**Finding the biaxial strain in the (0001) plane that gives ZrRuN2 (R-3m) a target mean nearest-neighbour distance**

Runs with PBE in VASP are used to find the biaxial strain in the (0001) plane at which the mean nearest-neighbour distance of ZrRuN2 (R-3m) equals 2.1885 Å within 0.0020 Å. Calculations are available only at the following settings: -2, -1, 0, +1 and +2 %.

We start at −2 % and obtain 2.1757 Å.

The value so far is too low. Since stretching a crystal usually moves its atoms apart, the next run moves to 0 %, which gives 2.1993 Å.

The linear estimate from the last two runs is about −0.9 %. We take −1 %, the nearest setting available, and obtain 2.1873 Å.

The result is close enough to the target of 2.1885 Å, and the search stops here.